Finding the strain along [1-100] under uniaxial stress that gives Te (P3_121) its desired density

At which strain along [1-100] under uniaxial stress does the density of Te (P3_121) reach 6.96 g/cm³, within 0.01 g/cm³? Calculations with PBEsol+D4 in the unnamed plane-wave code are used to answer this question. Within this study, a crystal can be computed at -4.5, -3, -1.5 and 0 % only.

An initial run is made at -1.5 %, and it gives 6.91 g/cm³. It is well established that stretching a crystal usually lowers its density. As the current result was too low, the setting -3 % was the sensible next choice, and it returned 6.96 g/cm³. The value is acceptably close to 6.96 g/cm³, and no further runs are required.